The aim is to find the biaxial strain in the (001) plane that brings the density of PtRu3 (Imm2) to 14.65 g/cm³ within 0.02 g/cm³. We calculate this with PET-OMAD-S in UPET 0.3.1. We compute this quantity only at 0, +0.75, +1.5 and +2.25 %.

A first calculation at 0 % gives 15.10 g/cm³. Because stretching a crystal usually lowers its density and the present value is too high, we choose +0.75 % as the next setting. It gives 14.95 g/cm³. A straight line through the last two runs reaches the target at about +2.25 %. The nearest available setting, +2.25 %, gives 14.66 g/cm³. The result meets the tolerance, and no further runs are needed.